**Going through films that contain thallium for one with the wanted electron affinity**

We want a crystal with an electron affinity of 2.65 eV, within 0.08 eV, from a list of 12 films that contain thallium. Method: PBE, program: GPAW, one candidate per run. Earlier calculations give the band gap for all candidates, collected in this table.

```
candidate,crystal structure,film,band gap (eV)
Tl2AsP(110),–,"9 Å, P at the surface",0.355
InTlI2(010),–,"12 Å, Tl at the surface",1.378
GaTlTeSe(100),P4/mbm,12.7 Å,0.656
TaTlS3(010),Pnma,7.1 Å,2.052
CsTlI2(10-10),P-3m1,13.5 Å,2.889
TlBiSeS(100),C2/m,15.1 Å,0.795
Cs2TlFeF6(110),Fm-3m,6.6 Å,1.573
Cs2RbTlI4(11-20),–,"11 Å, Tl at the surface",3.479
TlBr(001),rock salt,6.8 Å,3.009
TlBi(110),zinc blende,5.0 Å,0.408
TlBiTe2(10-10),R-3m,6.6 Å,0.145
TlMo3Te3(0001),P6_3/m,9.2 Å,0.173
```

Earlier results for films that contain thallium show that those with a larger band gap mostly have a smaller electron affinity, which helps pick the next candidate. Starting with Cs2RbTlI4(11-20): 1.86 eV. That falls short. Trying a smaller band gap with CsTlI2(10-10) (2.889 eV) gives 2.64 eV. That settles it: this is the crystal we were looking for.